Crystals of space group I-42d: matching a target formation energy

Which of 10 crystals of space group I-42d has a formation energy of −0.12 eV/atom, within 0.03 eV/atom? Each candidate is calculated in turn. The calculations use PET-OMat-S+D3(BJ) in UPET 0.3.1. Earlier calculations give the volume per atom of each candidate. The table lists them.

```
candidate   volume per atom (Å³)
MgGeSb2                    31.13
Ti2GaPt2Sb                 18.43
MgSiN2                     10.54
Hg2TeSe                    32.26
CdSiAs2                    23.84
GaAlAs2                    22.86
LiInSe2                    25.57
NaInSe2                    29.42
AlAuTe2                    29.59
ZnSiAs2                    21.39
```

Earlier results for crystals of space group I-42d show a trend. Those with a larger volume per atom mostly have a higher formation energy. This guides the choice. The rule applies only to crystals of space group I-42d. The search starts with Ti2GaPt2Sb. The result is −0.81 eV/atom. This lies below the target. The search moves to a larger volume per atom. The candidate is NaInSe2 (29.42 Å³), and it gives −0.79 eV/atom. The result is too low. Next comes Hg2TeSe, with a larger volume per atom of 32.26 Å³. Its value is −0.12 eV/atom. It matches the target of −0.12 eV/atom. The search stops after three runs.